The aim was to find the biaxial strain in the (001) plane at which the in-plane stress of GaCuS2 (I-42d) reached -1.26 GPa, within 0.10 GPa. This was determined by calculations with PET-MAD-S 1.6 in UPET. The calculations were restricted to -1.5, -0.75, +0.75 and +1.5 %, and no other settings were available.

The first run, at +1.5 %, gave 1.28 GPa. The current value was too high, and because more stretching needs more tensile stress, the search turned to the side this implied. At -0.75 % the result was -0.62 GPa. A linear estimate put the target at approximately -1.51 %. The closest setting that could be used was -1.5 %, where the result was -1.30 GPa. The value was within the tolerance, so the search concluded after three runs.